Our target is a mean nearest-neighbour distance of 2.4260 Å for TiPdSi2 (P2_1/m), within 0.0020 Å. We vary the pressure and calculate each setting with optB88-vdW in SIESTA. We restrict the search to 0, 3, 6 and 9 GPa, since the setup allows runs at these settings only.

The first run, at 0 GPa, gives 2.4541 Å.

The result so far is too high. Since pressure usually brings the atoms closer together, the search moves to 6 GPa, which gives 2.4247 Å.

This is within the tolerance, so the search ends.